I used EAM in LAMMPS 22 Jul 2025 to find which of 14 crystals of space group Cmmm reaches a mean nearest-neighbour distance of 2.74 Å. The tolerance was 0.01 Å, and each run covered one candidate.

Each candidate's mean atomic mass is already available. I list them below.

| candidate | mean atomic mass (u) |
|---|---|
| FeNi7 | 58 |
| TaMo | 138 |
| FeCo2Ni | 58 |
| AgPt3 | 173 |
| FeMo | 76 |
| AgW | 146 |
| AuPt3 | 196 |
| W3Mo | 162 |
| Co2NiPt | 93 |
| CuPt3 | 162 |
| CoW7 | 168 |
| FePd3 | 94 |
| Fe2NiPt | 91 |
| Ni2PdPt | 105 |

Earlier results for crystals of space group Cmmm show that those with a higher mean atomic mass mostly have a larger mean nearest-neighbour distance. I used that to choose among the candidates.

The first candidate is FeNi7. Its mean nearest-neighbour distance comes out as 2.49 Å. This falls short. W3Mo has a higher mean atomic mass, 162 u, so I tried it next. It gives 2.74 Å. That matches the target of 2.74 Å. The search ends with this crystal, after two runs.